Finding the pressure that gives InTlSe2 (I4/mcm) a chosen lattice parameter c

The task is to find the pressure at which InTlSe2 (I4/mcm) has a lattice parameter c of 6.62 Å. A result within 0.01 Å counts. We use LDA in Quantum ESPRESSO. The answer must come from the settings we can actually run. Those are 0, 1.5, 3, 4.5 and 6 GPa, and only those.

We begin with a run at 0 GPa. It returns 6.72 Å. So far the value is too high. Since pressure usually shortens the lattice parameters, the search moves to 3 GPa. That run gives 6.63 Å. This is within the tolerance, and the search ends. In total we made two runs.